**Search among crystals that contain tellurium for a given volume per atom**

Of 11 crystals that contain tellurium, one with a volume per atom of 17.17 Å³, within 0.60 Å³, is sought. Each candidate is calculated in turn with PBEsol in the unnamed plane-wave code. The mean atomic mass of each candidate is already known:

<table>
<tr><th>candidate</th><th>mean atomic mass (u)</th></tr>
<tr><td>HfTi2Te3 (P-62c)</td><td>109.50</td></tr>
<tr><td>Pb6Te3Se2S (Pmm2)</td><td>151.33</td></tr>
<tr><td>Mg2Cd2TeS3 (R3m)</td><td>62.15</td></tr>
<tr><td>K3NaTe2O8 (P-3m1)</td><td>37.39</td></tr>
<tr><td>MoTe3O12 (P4/m)</td><td>41.92</td></tr>
<tr><td>Mg6TeS5 (C2)</td><td>36.14</td></tr>
<tr><td>ZnAl2Te4 (P-42m)</td><td>89.96</td></tr>
<tr><td>CdAg2GeTe4 (I-42m)</td><td>113.90</td></tr>
<tr><td>TlBiTe2 (R-3m)</td><td>167.14</td></tr>
<tr><td>GeSn3Te4 (R3m)</td><td>117.39</td></tr>
<tr><td>In3Te4 (Fd-3m)</td><td>122.12</td></tr>
</table>

In earlier results for crystals that contain tellurium, the volume per atom is mostly larger where the mean atomic mass is higher. This is used to select among the candidates. First, ZnAl2Te4. Result: 29.74 Å³. Above the target, so the choice moves to a lower mean atomic mass. K3NaTe2O8 (37.39 u) gives 17.47 Å³. This meets the target of 17.17 Å³, so the search ends with this crystal.